We want to find the strain along [001] under uniaxial stress at which TiVCN (P4/mmm) has a density of 5.87 g/cm³, give or take 0.01 g/cm³. To find it, we run LDA in CP2K. Runs exist for -2, -1, 0, +1 and +2 %. Those are the only settings we can pick from.

The first run, at 0 %, gives 5.83 g/cm³. The value so far is too low. We know that stretching a crystal usually lowers its density, so the next setting should lie on the side that corrects this. That points to -2 %, which gives 5.91 g/cm³.

Using a straight line through the two latest runs, we'd expect the target at about -1.0 %. We run the nearest setting, -1 %, and get 5.87 g/cm³. So the result falls within the tolerance, and the search is finished after three runs.